# Selection among crystals that contain selenium by minimum direct gap

Problem: which of 12 crystals that contain selenium has a minimum direct gap of 3.505 eV within 0.100 eV? The minimum direct gap is calculated one candidate at a time with HSE06@PBE in GPAW. Crystal structures were relaxed beforehand with PBEsol.

Known mean atomic mass of the candidates:

\begin{tabular}{lrr}
\hline
candidate & structure & mean atomic mass (u) \\
\hline
Mg2SeS & R3m & 39.91 \\
CaSe & rock salt & 59.52 \\
AlBiSe3 & R3c & 94.58 \\
BeCdSeS & R3m & 58.11 \\
Mg4Te2SeS & P-42m & 57.93 \\
Zn6Cd2Se3S5 & P3m1 & 63.39 \\
Mg6TeSeS4 & R3 & 40.05 \\
Cd4Te3Se & Pmm2 & 113.93 \\
GePbTeSe & R3m & 121.60 \\
Mg3SeS2 & I-4m2 & 36.00 \\
ZrSe2 & Pbcn & 83.06 \\
Mg2Cd2Te3Se & C2 & 91.90 \\
\hline
\end{tabular}

The choice is guided by earlier results for crystals that contain selenium, in which a higher mean atomic mass was mostly accompanied by a smaller minimum direct gap. Starting with AlBiSe3, the calculated minimum direct gap is 1.781 eV. Since the value lies below the target, Mg4Te2SeS is chosen for its lower mean atomic mass of 57.93 u. It yields 2.638 eV. The value is below the target, which calls for a lower mean atomic mass. Mg2SeS, at 39.91 u, gives 3.660 eV. A linear estimate gives about 42.64 u for the mean atomic mass required. Among the candidates not yet calculated, Mg6TeSeS4 is closest at 40.05 u. Its result is 3.560 eV. This crystal is the one sought, and the search ends after four runs.